Target: a volume per atom of 12.37 Å³ ± 0.03 Å³ for AlGaInN3 (Cm). Parameter varied: biaxial strain in the (001) plane. Method: PBEsol, VASP 6.6.1. Only the settings -1.5, 0, +1.5 and +3 % are available for the calculations.

The first run is made at +3 % and gives 12.78 Å³. At this stage the result is too high, and stretching a crystal usually gives it more volume. Setting +1.5 % is therefore run next. It gives 12.58 Å³. The last two runs, joined by a straight line, place the target at about −0.1 %. At 0 %, the nearest setting available, the result is 12.37 Å³. The value is within the tolerance, which ends the search after three runs.